### Candidates among crystals that contain zinc for a required minimum direct gap

Among 13 crystals that contain zinc, the one with a minimum direct gap of 1.306 eV, within 0.050 eV, was sought. The minimum direct gap was calculated for one candidate at a time with PBE in VASP 6.6.1. The candidates are listed below together with their volume per atom, as determined in earlier calculations.

| candidate | volume per atom (Å³) |
|---|---|
| ZrZnTl2S4 (C2/m) | 23.781 |
| Zn2TeSe (P-4m2) | 26.488 |
| TiZnBi2 (P3m1) | 30.924 |
| Zn2Pb2TeS3 (P3m1) | 29.039 |
| Zn3Cd2S5 (R3m) | 22.458 |
| MgZnF4 (P-42_1m) | 11.761 |
| Zn5Te2Se2S (R3m) | 25.220 |
| MgZn4O5 (R-3m) | 10.081 |
| MgZn2GeO4 (Cm) | 12.785 |
| Mg2ZnPbTe4 (R3m) | 36.209 |
| Zn5CdSe3S3 (P3m1) | 22.831 |
| Zn3Be2SeS4 (R3m) | 18.504 |
| MgSc4ZnN4F4 (F-43m) | 13.294 |

The selection was guided by earlier results for crystals that contain zinc, in which a larger volume per atom is mostly accompanied by a smaller minimum direct gap. A value of 0.394 eV was obtained for the first candidate, Zn5Te2Se2S. This result is too low, so a candidate with a smaller volume per atom was taken next: Zn3Be2SeS4, with a volume per atom of 18.504 Å³. It gave 1.967 eV. A straight line through the last two results indicates a volume per atom near 21.326 Å³. Among those left, Zn3Cd2S5 (22.458 Å³) is nearest and gave 1.304 eV. The result matches the target of 1.306 eV, and the search among the crystals was ended.